Data on BN (single layer): maximum zone-centre vibration frequency versus share of B replaced by Al

This section follows a search for the share of B replaced by Al that brings the maximum zone-centre vibration frequency of BN (single layer) to 1027 cm⁻¹, with a tolerance of 40 cm⁻¹, based on revPBE+D3(BJ) runs in VASP. Runs are available at 0, 33.3, 66.7 and 100 % and at no other settings, which means the setting in question can only be one of these.

A first calculation at 66.7 % yields 1126 cm⁻¹. As the result is too high and the direction of change is not yet known, the next run is placed at 0 %, which yields 1343 cm⁻¹. A straight line through the last two runs reaches the target at about 97 %, so the nearest available setting, 100 %, is taken next and gives 906 cm⁻¹. Here the search stops short of success: the target 1027 cm⁻¹ lies between the results for 66.7 % and 100 %, with no setting in between, and neither result is within the tolerance. The closer one is 66.7 %, at 1126 cm⁻¹, and linear interpolation suggests about 82 %.